This search covers 12 crystals that contain sodium. The goal is a minimum direct gap of 1.69 eV, within 0.20 eV. Each candidate is calculated in turn with PBE0@PBE in GPAW. Before these calculations, all structures had been relaxed with PBEsol. The mean atomic masses of all candidates are known in advance. They are shown below.

| candidate | mean atomic mass (u) |
|---|---|
| CsNaCl2 (Cmcm) | 56.7 |
| Na4HgP2 (R-3m) | 50.6 |
| KNaI2O8 (R-3m) | 37.0 |
| Na3NbO8 (I-42m) | 24.2 |
| Na2ZrMoO6 (R3) | 32.9 |
| Na5InS4 (P2_1/m) | 35.8 |
| Na2ZnSe2 (Ibam) | 53.9 |
| Na2Se (antifluorite) | 41.7 |
| Na2MgSe2 (Ibam) | 45.6 |
| RbNaMg2F6 (P4/mmm) | 27.1 |
| Na2SnPbI6 (P4/mmm) | 113.3 |
| NaAsCO (R3m) | 31.5 |

For crystals that contain sodium, earlier data link mean atomic mass and minimum direct gap in opposite directions. A higher mean atomic mass mostly comes with a smaller minimum direct gap. The search follows this link. First, RbNaMg2F6 is calculated. It gives 9.98 eV. This lies above the target. Next is CsNaCl2, whose mean atomic mass is higher, at 56.7 u. Its result is 6.91 eV. By a straight line through the last two results, the target lies near a mean atomic mass of 107.0 u. The next candidate is Na2SnPbI6, with 113.3 u. It gives 1.57 eV. This crystal reaches 1.69 eV within the tolerance. The search stops here.